The search determines the thickness of a hydrogen-capped film with (100) faces at which the minimum direct gap of SiGe (Pmma) reaches 2.144 eV to within 0.050 eV, using PBE calculations in VASP 6.6.1. Results are available solely for 4, 5.9, 7.9 and 9.9 Å.

The search starts at 7.9 Å, with 1.307 eV.

As the value is too low and the trend unknown, a second run at 9.9 Å yields 1.163 eV.

Reversing direction, the next run at 5.9 Å yields 1.574 eV.

Continuing in the same direction to 4 Å gives 2.168 eV.

The result matches the target of 2.144 eV within the tolerance, so the search ends after four runs.

The table below gives every run in sequence.

| thickness (Å) | minimum direct gap (eV) |
|---|---|
| 7.9 | 1.307 |
| 9.9 | 1.163 |
| 5.9 | 1.574 |
| 4 | 2.168 |